The aim is to find the share of W replaced by Mo at which ReW3 (Pm-3n) has a lattice parameter a of 5.0486 Å within 0.0020 Å, using SevenNet-0 calculations in SevenNet. Runs are available only at 0, 33.3, 83.3 and 100 %.

The search starts at 83.3 %, where the value is 5.0258 Å.
The value falls short of the target. With a single point the direction is unknown, so the next run is at 0 %, giving 5.0534 Å.
The target lies between the results at 0 % and 83.3 %, so the next run is at 33.3 %, which gives 5.0423 Å.
Between the adjacent settings 0 % and 33.3 % the result crosses 5.0486 Å, yet neither run is within the tolerance. Of the two, 0 % is closer, giving 5.0534 Å. A linear estimate puts the crossing at about 14 %.